# Screening crystals that contain nitrogen for a target effective electron mass

The question is which of 11 crystals that contain nitrogen reaches an effective electron mass of 0.231 mₑ, within 0.020 mₑ. Each candidate is calculated in turn, with PBE in CP2K. The candidates and their minimum direct gap, as known from earlier calculations, are as follows.

| candidate | minimum direct gap (eV) |
|---|---|
| Si2Ge3PbN8 (Pm) | 1.41 |
| CaCN2 (R-3m) | 4.39 |
| Ge5SnN8 (Pm) | 1.24 |
| Al2PN (Pmc2_1) | 0.73 |
| YGaN2 (R3m) | 1.22 |
| YScGa4N6 (Cm) | 2.58 |
| Sc2InBN4 (R-3m) | 1.78 |
| Al2InN3 (P6_3mc) | 1.21 |
| Sc2Al2InN5 (R-3m) | 1.73 |
| Ti5SiN8 (I-4) | 1.25 |
| YIn4N5 (I4/m) | 0.62 |

Earlier results for crystals that contain nitrogen show a trend. Those with a larger minimum direct gap mostly have a larger effective electron mass. This guides the choice of candidates.

First candidate: Ti5SiN8. Its effective electron mass comes out at 1.286 mₑ. Too high. So the next candidate has a smaller minimum direct gap. This is YIn4N5, at 0.62 eV. Result: 0.093 mₑ. A linear estimate places the target near a minimum direct gap of 0.69 eV. The next candidate is Al2PN (0.73 eV), the closest of those remaining, with a result of 0.242 mₑ. It matches 0.231 mₑ within the tolerance. The search ends with this crystal.